For MoSe2 (P6_3/mmc), where does the band gap hit 0.74 eV, to within 0.01 eV, as we vary the strain along [0001] under uniaxial stress? We find out with LDA in PySCF 2.15.1. The geometries used here come from an earlier relaxation with r2SCAN+D3(BJ). What we have to work with is a fixed set of settings, namely -3, -2, -1 and 0 %.

We start at -3 %, which gives 0.66 eV. An extreme setting was tried first, and its value is too low. The search therefore moves to the remaining side, starting with -2 %, which yields 0.71 eV. The linear estimate from the last two runs is about -1.4 %. We take -1 %, as close as we can get, which gives 0.76 eV. What we end up with is a target, 0.74 eV, caught between -2 % and -1 %, two adjacent settings whose results both miss it by more than the tolerance. Of the two, -1 % comes closer, giving 0.76 eV, and a linear estimate between them places the target at about -1.4 %.